Calculations with GLLB-SC in GPAW 26.7.0 are used to identify which of 8 crystals of space group I-4m2 has an effective hole mass of 1.4 mₑ, within 0.1 mₑ. The candidates are treated one at a time. The calculations were performed on structures relaxed beforehand with r2SCAN. The band gap of each candidate is known from earlier calculations and is listed below.

<table>
<tr><th>candidate</th><th>band gap (eV)</th></tr>
<tr><td>Al2InAs2P</td><td>2.26</td></tr>
<tr><td>ScTaO4</td><td>5.24</td></tr>
<tr><td>SiGe2</td><td>0.86</td></tr>
<tr><td>ZrBN2Cl</td><td>4.76</td></tr>
<tr><td>Zn3SeS2</td><td>3.04</td></tr>
<tr><td>TaAlSiGeO8</td><td>6.43</td></tr>
<tr><td>ZrHfO4</td><td>7.24</td></tr>
<tr><td>HfTiSi2S8</td><td>1.85</td></tr>
</table>

Earlier results for crystals of space group I-4m2 show that those with a larger band gap mostly have a larger effective hole mass. This guides the choice of candidates.

The search begins with Zn3SeS2, which gives 0.4 mₑ.

Since the value is too low, a candidate with a larger band gap follows, namely TaAlSiGeO8 with 6.43 eV. The calculation gives 1.6 mₑ.

A straight line through the last two results puts the target at a band gap of about 5.86 eV. ScTaO4 comes nearest among those left, at 5.24 eV. It gives 2.2 mₑ.

The result for ScTaO4 does not follow the rule of thumb, as it moved away from the target. The band gap is therefore not all that matters, and the search is continued. With the value too high, ZrBN2Cl is chosen next for its smaller band gap of 4.76 eV. Its result is 1.4 mₑ.

This crystal is therefore the one sought, and the search ends.